### Tuning the volume per atom of LaYAl2O6 (R32) by changing the strain along [0001] under uniaxial stress

The task was to find the strain along [0001] under uniaxial stress that brought the volume per atom of LaYAl2O6 (R32) to 10.705 Å³, within 0.010 Å³. Each run was a PBE calculation done in Quantum ESPRESSO 7.5. We could only run calculations at -2, -1, 0, +1 and +2 %, so we limited the search to these settings.

The first run, at +2 %, gave 10.981 Å³. At this point the value was too high. We knew that stretching a crystal usually gives it more volume, so we chose 0 % as the next setting, on the side that this pointed to. It gave 10.838 Å³.

Using a linear estimate from the last two runs, we expected the target at about -1.9 %. The run at -2 %, the nearest available setting, gave 10.701 Å³. That result fell within the tolerance of the target, and we ended the search after three runs.